I look for the pressure at which the volume per atom of Hf2Nb3N5 (R-3m) comes to 10.909 Å³, within 0.030 Å³, using r2SCAN in the unnamed plane-wave code. Runs were possible only at 0, 5, 10 and 20 GPa, so the answer is limited to these settings.

The run at 0 GPa comes first and gives 11.092 Å³.

So far the result is too high, and pressure lowers the volume per atom. I therefore tried 5 GPa next and got 10.914 Å³.

That is close enough to the target of 10.909 Å³, and the search ends here.